## Searching among crystals of space group P2_1/m for a target longitudinal speed of sound

The search covers 11 crystals of space group P2_1/m, of which one with a longitudinal speed of sound of 8.119 km/s, to within 0.200 km/s, is required. Each candidate is calculated individually with MACE-MPA-0+D3(BJ) in MACE.

For each candidate, the volume per atom has been determined in earlier calculations. These values are collected below.

\begin{tabular}{lr}
\hline
candidate & volume per atom (Å³) \\
\hline
HfGeO4 & 11.2 \\
SiGeSnN4 & 13.1 \\
BaCSIN & 27.1 \\
La2Si2O7 & 14.8 \\
Sb4Te3S3 & 28.8 \\
LaLuS3 & 24.7 \\
Ge2SnN4 & 13.8 \\
Lu2Si2O7 & 12.2 \\
LuYO3 & 13.0 \\
CdBiBrO2 & 20.1 \\
ScAlInN3 & 10.7 \\
\hline
\end{tabular}

Earlier results for crystals of space group P2_1/m show that those with a larger volume per atom mostly have a lower longitudinal speed of sound, and this guides the choice of candidates. The first calculation, for SiGeSnN4, gives a longitudinal speed of sound of 6.966 km/s. Since the value falls short of the target, the next candidate should have a smaller volume per atom. The choice falls on ScAlInN3 (10.7 Å³), which gives 8.124 km/s. This crystal thus satisfies the criterion, and the search ends here.